Picking one of the crystals that contain titanium by its shear modulus

I looked for a crystal among 12 crystals that contain titanium whose shear modulus is 118.83 GPa to within 4.00 GPa, computing one at a time with PET-OMat-S in UPET.

Previous calculations provide the formation energy for each candidate, listed below.

| candidate | formation energy (eV/atom) |
|---|---|
| Ti2NbCN2 (I4/mmm) | -1.3040 |
| TiTaSi4 (F222) | -0.5171 |
| TiNbAl3Ni3 (R3m) | -0.4286 |
| Ti2IrSi2 (P4/mbm) | -0.9145 |
| TiMo6 (C2/m) | -0.0769 |
| Ti4ZnAu (C2/m) | -0.2816 |
| HfTi5Ga4 (P4/m) | -0.4093 |
| ZrHf4TiN6 (C2/m) | -1.7996 |
| TiCrN2 (Imma) | -1.1037 |
| HfTiC2 (P4/mmm) | -0.8743 |
| TiAgGe (P-62m) | -0.2059 |
| SrTiNi2Bi2 (R3m) | -0.3372 |

Earlier results for crystals that contain titanium show that a higher formation energy mostly goes with a lower shear modulus, which guides the choice here. HfTi5Ga4 goes first and gives a shear modulus of 64.76 GPa. As the value fell short of the target, TiCrN2, whose formation energy is lower at -1.1037 eV/atom, was calculated next and gave 121.01 GPa. That is the one, so no further candidates need to be checked.